## Selecting among crystals that contain bromine a crystal with a prescribed linear thermal expansion coefficient at 300 K

Using PBEsol in Quantum ESPRESSO, the linear thermal expansion coefficient at 300 K is calculated for one candidate after another, in order to find which of 10 crystals that contain bromine reaches 38.9 ×10⁻⁶/K within 0.8 ×10⁻⁶/K.

The shear modulus of each candidate is known from earlier calculations and is listed below.

```
candidate         shear modulus (GPa)
BaSrBrN (P2/m)                     23
CsRbBr2 (P4/mmm)                    6
CsRb3Br4 (Pm-3m)                    7
RbBr (CsCl type)                   10
RbKBr2 (P4/mmm)                     8
K2IBr (P4/mmm)                      7
Rb3KBr4 (Pm-3m)                     7
BaBr2 (Pnma)                       10
Rb2BrCl (P4/mmm)                    8
BaBrF (P4/nmm)                     19
```

The choice is guided by earlier results for crystals that contain bromine: where the shear modulus is higher, the linear thermal expansion coefficient at 300 K mostly takes a smaller value. For BaSrBrN, the first candidate, the calculation gives 17.0 ×10⁻⁶/K. The value is too low. Taking BaBr2 next, whose shear modulus is 10 GPa and thus lower, gives 27.7 ×10⁻⁶/K. As the value falls short of the target, the next candidate should have a lower shear modulus. This is CsRbBr2, at 6 GPa, which gives 40.7 ×10⁻⁶/K. The value is too high. Taking CsRb3Br4 next, whose shear modulus is 7 GPa and thus higher, gives 40.8 ×10⁻⁶/K. Against the rule of thumb, the result for CsRb3Br4 lies further from the target. Evidently the shear modulus does not account for everything, and the search goes on. To lower the result, the search moves to a higher shear modulus: RbKBr2, with 8 GPa, gives 39.3 ×10⁻⁶/K. With 39.3 ×10⁻⁶/K, RbKBr2 meets the target of 38.9 ×10⁻⁶/K. In total, five runs were needed.